BaClF (P4/nmm): reaching a set volume per atom by adjusting share of Ba replaced by Sr

My target is a volume per atom of 21.3 Å³ for BaClF (P4/nmm), with a tolerance of 0.2 Å³. I vary the share of Ba replaced by Sr and calculate each setting with PBE in VASP. I can only run calculations at the following settings: 0, 25, 50, 75 and 100 %.

I started at 25 %, which gives 23.1 Å³. The value is above the target, and with a single point I cannot tell which way to move. I tried 0 % next and got 23.9 Å³. From a straight line through the two most recent points, the target should be near 81 %. Running at 75 %, the closest available setting, gives 21.4 Å³. This meets the target within the tolerance, so I concluded the search after three runs.